For Se (P3_221), we search for the pressure that gives a lattice parameter a of 4.07 Å, with a tolerance of 0.01 Å. The calculations use PBE+D3(BJ) in the unnamed code. Calculations are limited to this set: 0, 0.5, 1 and 1.5 GPa.

Starting at 1 GPa, we obtain 3.98 Å. The result so far is too low. Since pressure usually shortens the lattice parameters, the next run uses 0.5 GPa, which gives 4.02 Å.

Drawing a straight line through the last two results, the target lies near −0.13 GPa. The nearest available setting, 0 GPa, gives 4.07 Å. This is within the tolerance of the target, so the search stops here.